# Finding the biaxial strain in the (0001) plane that gives CoCu5Sn6 (R-3) a set in-plane stress

The task was to find the biaxial strain in the (0001) plane that brought the in-plane stress of CoCu5Sn6 (R-3) to 1.82 GPa, within 0.50 GPa. Calculations were done with PBE in GPAW 26.7.0. The available runs covered -3, -1.5, +1.5 and +3 % and no other settings.

The first run, at +3 %, gave 4.17 GPa.

+1.5 % came next and gave 2.17 GPa. It was chosen because the value had been too high and more stretching needs more tensile stress.

That result lay close enough to the target of 1.82 GPa, so no further runs were made.